We want to know the strain along [11-20] under uniaxial stress for which the mean nearest-neighbour distance of SiGe2Sn (P3m1) comes to 2.4688 Å within 0.0007 Å. Calculations with r2SCAN, carried out in the unnamed code, will tell us. Only -2.4, -1.2, 0, +1.2 and +2.4 % are available as settings for the runs, and any answer must be chosen from among them.

At +1.2 %, where we start, the calculation gives 2.4815 Å.

Since the value is too high and stretching a crystal usually moves its atoms apart, there is no need to test settings on the other side. The next run, at 0 %, produces 2.4805 Å.

The direction was right, the distance too small. Going on to -2.4 %, we get 2.4685 Å.

The result is within the accepted tolerance, so we can stop.

Interpolated between the runs, the setting for exactly 2.4688 Å comes out at around -2.34 %.

The runs discussed so far are summarised below, in the sequence in which they were performed.

| strain (%) | mean nearest-neighbour distance (Å) |
|---|---|
| 1.2 | 2.4815 |
| 0 | 2.4805 |
| -2.4 | 2.4685 |